### Strain along [1-100] under uniaxial stress required for a given mean nearest-neighbour distance of Ta2NbN3 (P-6m2)

Target: a mean nearest-neighbour distance of 2.213 Å for Ta2NbN3 (P-6m2), within 0.001 Å. Variable: strain along [1-100] under uniaxial stress. Method: MACE-MPA-0 in MACE 0.3.16. Only the settings -1.6, -0.8, 0, +0.8 and +1.6 % are accessible to the calculations.

The first run, at 0 %, gives 2.215 Å.

The current value is too high. Since stretching a crystal usually moves its atoms apart, the next run moves to -0.8 %, which gives 2.210 Å. Final state of the search: no setting within the tolerance. The results for the neighbouring settings -0.8 % and 0 % enclose 2.213 Å. Of the two, 0 % comes closest, at 2.215 Å. The straight-line estimate for reaching the target is about -0.32 %.